For CaHf2O5 (Cmcm), we look for the biaxial strain in the (001) plane that brings the effective electron mass to 1.59 mₑ, allowing a deviation of 0.03 mₑ, and we do so by running LDA calculations in SIESTA 5.4.2. The geometries entering these calculations come from a prior relaxation with r2SCAN. Here the choice is limited: a run can be performed at -0.75, 0, +0.75 and +1.5 %, and at no other setting.

The search opens with a run at 0 %, which gives 1.89 mₑ. Since the result is too high and one point does not reveal the direction, we try -0.75 % next and obtain 2.16 mₑ.

By a linear estimate from the last two runs, the target should lie at about +0.83 %. The run at +0.75 %, the nearest setting available, gives 1.73 mₑ. A linear estimate from the last two runs places the target near +1.24 %. The nearest setting we can use is +1.5 %, and there the calculation gives 1.61 mₑ. That falls within the tolerance, so no further runs are needed, and the search is complete after four runs.